The pressure at which Nb3WO8 (Immm) attains a given lattice parameter a

The question is at which pressure the lattice parameter a of Nb3WO8 (Immm) reaches 5.59 Å, within 0.01 Å. Calculations with PBEsol in SIESTA 5.4.2 answer it. Calculations are available only at 0, 5, 10 and 20 GPa.

A first calculation at 0 GPa gives 5.67 Å. The value so far is too high. Since pressure usually shortens the lattice parameters, the next setting is 5 GPa, which gives 5.63 Å.

Drawn through the last two runs, a straight line meets the target at about 10.0 GPa. The next run is at 10 GPa, the nearest setting, and gives 5.59 Å. The run at 10 GPa, with 5.59 Å, meets the target of 5.59 Å.

The runs described above are listed below in the order in which they were made.

```
pressure (GPa)  a (Å)
0                5.67
5                5.63
10               5.59
```